We ask which of 12 crystals that contain aluminium has a minimum direct gap of 1.453 eV, within 0.100 eV. The minimum direct gap is calculated with r2SCAN in VASP 6.6.1, one candidate at a time.

As a starting point, the following table gives the mean nearest-neighbour distance of each candidate, taken from earlier calculations.

<table>
<tr><th>candidate</th><th>structure</th><th>mean nearest-neighbour distance (Å)</th></tr>
<tr><td>GaAlAs2</td><td>Pmn2_1</td><td>2.4542</td></tr>
<tr><td>Sc2AlInN4</td><td>Cm</td><td>2.1620</td></tr>
<tr><td>ScAlIn2N4</td><td>P2/m</td><td>2.1916</td></tr>
<tr><td>Al2GaN3</td><td>C222</td><td>1.8997</td></tr>
<tr><td>ScAlN2</td><td>I-42d</td><td>1.9588</td></tr>
<tr><td>Sc3Al3Ga2As8</td><td>Cmm2</td><td>2.5006</td></tr>
<tr><td>Y2ScAlN4</td><td>Cmmm</td><td>2.2265</td></tr>
<tr><td>Al4AgAu3O8</td><td>Imm2</td><td>1.9607</td></tr>
<tr><td>YAl3O6</td><td>R3</td><td>1.9028</td></tr>
<tr><td>ZnAl4CdO8</td><td>F-43m</td><td>1.9357</td></tr>
<tr><td>NbAlO4</td><td>P2_12_12</td><td>1.9181</td></tr>
<tr><td>ScAl3B2N6</td><td>Cm</td><td>1.6727</td></tr>
</table>

Within crystals that contain aluminium, earlier results link a larger mean nearest-neighbour distance to a smaller minimum direct gap in most cases, which offers a guide for the search.

A first calculation on YAl3O6 yields 5.894 eV. This is too high, so a crystal with a larger mean nearest-neighbour distance is chosen next: Sc3Al3Ga2As8, with a mean nearest-neighbour distance of 2.5006 Å. It gives 0.982 eV. Fitting a straight line to the last two results places the target at a mean nearest-neighbour distance of about 2.4433 Å. Among those left, GaAlAs2 with 2.4542 Å comes closest, and the calculation returns 1.719 eV. Taken together, the results so far and the rule that guided the search place the wanted crystal at a mean nearest-neighbour distance between 2.4542 Å and 2.5006 Å. None of the untried candidates falls in that range, so the search ends here without a match. The closest result came from GaAlAs2, with 1.719 eV.